Picking a crystal from crystals of three elements by its minimum direct gap

In this example we had 14 crystals of three elements and wanted to find one with a minimum direct gap of 4.406 eV, within 0.200 eV. We calculated the minimum direct gap with HSE06 in the unnamed code, one candidate at a time. We did not relax the structures in this step. They had already been relaxed with r2SCAN.

The table below lists the mean atomic mass of each candidate, which was already known before the search.

```
candidate         structure  mean atomic mass (u)
Be4Te3O               P-43m                    54
RbTaO3     cubic perovskite                    63
GaIn3O6                  R3                    51
Ga3AlAs4               Amm2                    67
Nb2MoO8                Cmm2                    37
LaNbO4                 C2/m                    49
LaAlO3                 R-3c                    43
TlAgTe               P4/nmm                   147
GeSn3O8                C2/m                    46
Zr4HfO10               Immm                    47
ZnCdO2               Pmn2_1                    52
Cd3Hg2Te5               R3m                   138
Y2Ti2O7               Fd-3m                    35
Zn2Cd3Te5               R3m                   111
```

Our choice was guided by earlier results for crystals of three elements. In those, a higher mean atomic mass had mostly come with a smaller minimum direct gap.

1. The first candidate was TlAgTe, and its minimum direct gap came out as 1.581 eV.
2. We were below the target. Following the rule of thumb, we tried Ga3AlAs4, whose mean atomic mass of 67 u is lower. The result was 1.577 eV.
3. Against the rule of thumb, Ga3AlAs4 took us further from the target. This showed that the mean atomic mass alone did not decide the result, and the search went on. Since the value was too low, the next candidate needed a lower mean atomic mass. We took Y2Ti2O7 (35 u), which gave 4.511 eV.

This was the crystal we had been looking for, so the search stopped here.